### The biaxial strain in the (0001) plane at which NaLiNb2O6 (R3) reaches a given band gap

Search for the biaxial strain in the (0001) plane that brings the band gap of NaLiNb2O6 (R3) to 3.051 eV, within 0.008 eV. The values are calculated with PBEsol in Quantum ESPRESSO 7.5. The set of possible settings is fixed. It consists of 0, +1.2, +2.4 and +3.6 %.

At 0 %, the first run gives 3.142 eV.

A value that is too high at an end setting leaves one direction open. The search takes that direction. +2.4 % gives 3.049 eV. That meets the tolerance, and the search stops after two runs.